Which of 12 crystals of space group Pm has a band gap of 3.583 eV, within 0.100 eV? To find out, we calculate the band gap with PBE0@PBE in GPAW 26.7.0, one candidate at a time. The structures themselves come from an earlier relaxation with PBE, not from the method used for the properties. The table below gives the known mean atomic mass of each candidate.

```
candidate	mean atomic mass (u)
Li6MoSiO8	18.35
Zr2As3PS12	45.72
BaSr7Zn4S12	58.20
AlIn3N4	53.43
ZnCd5Se5S	87.86
Hf2GeN4	69.38
CaZn3O4	37.53
AlGa5As3P3	57.77
MgZnCd2O4	47.31
ZrSi2N4	29.06
HfSi5N8	30.78
AlGa2InAs2P2	61.63
```

To choose among the candidates, we relied on a trend seen in earlier results for crystals of space group Pm: a higher mean atomic mass mostly goes with a smaller band gap.

The calculation for AlIn3N4, the first candidate, gives 1.850 eV. Since we are below the target, we look for a lower mean atomic mass. For ZrSi2N4 it is 29.06 u, and the result is 4.163 eV. A linear estimate from the last two results points to a mean atomic mass of roughly 35.17 u. Among the crystals not yet calculated, CaZn3O4 is nearest at 37.53 u, and we obtain 3.638 eV. This crystal fulfils the target of 3.583 eV. It is the one we were looking for, found after three runs.